**Crystals of space group P-6m2: selection by mean nearest-neighbour distance**

Objective: a mean nearest-neighbour distance of 2.05 Å ± 0.04 Å among 12 crystals of space group P-6m2. Method: PBE in Quantum ESPRESSO 7.5, one candidate per run.

For guidance, the mean atomic mass of each candidate is known and tabulated here.

```
candidate	mean atomic mass (u)
Rb4CuAsBr3	80.0
InCo2Sb	88.6
Ti2TaN3	53.1
NbCo6Mo	67.8
MgTaHg6	176.1
AlInAg2O4	52.7
ScGaN2	35.7
Ti2NCl	36.3
Nb4AlCdC2	66.9
TaNb3C4	63.5
AlCu3	54.4
AlGaIn2S6	51.9
```

For crystals of space group P-6m2, earlier results link a higher mean atomic mass to a mostly larger mean nearest-neighbour distance. The next candidate is chosen on that basis. The first candidate is Ti2NCl. Its mean nearest-neighbour distance comes out as 2.27 Å. Since the result is above target, ScGaN2 is chosen for its lower mean atomic mass of 35.7 u. It gives 2.06 Å. The value agrees with 2.05 Å within tolerance, which identifies this crystal as the one being searched for.